# Matching a target net spin moment per atom within crystals that contain iron

Which of 11 crystals that contain iron has a net spin moment per atom of 1.7 μB, within 0.1 μB? We calculate the net spin moment per atom one candidate at a time with PBE in GPAW. The crystal structures come from an earlier relaxation with PBEsol. For each candidate, the density of states near the Fermi level is already known from earlier calculations:

```
candidate,DOS within 0.2 eV of the Fermi level (states/eV per atom)
FeNiPt2 (P4/mmm),0.818
SrFePt (Imma),0.757
VFeB8 (P2/m),0.257
MnFe3 (R-3m),1.123
Ba2FeMoO6 (P4/mmm),0.278
CdFeO2 (P4/mmm),0.826
BiFeO3 (R3m),0.564
FeCu (P4/mmm),0.643
FeCo3Cu3Mo (P-4m2),1.013
NbFeSn2O6 (P4/mmm),0.344
Fe6CoNi (Amm2),0.916
```

The search relies on earlier results for crystals that contain iron, in which a higher density of states near the Fermi level mostly comes with a larger net spin moment per atom.

1. The search begins with SrFePt. Its net spin moment per atom is 0.9 μB.
2. We are below the target and move to a higher density of states near the Fermi level: MnFe3, at 1.123 states/eV per atom, yields 1.8 μB.

With 1.8 μB, MnFe3 reaches the target of 1.7 μB. The search takes two runs.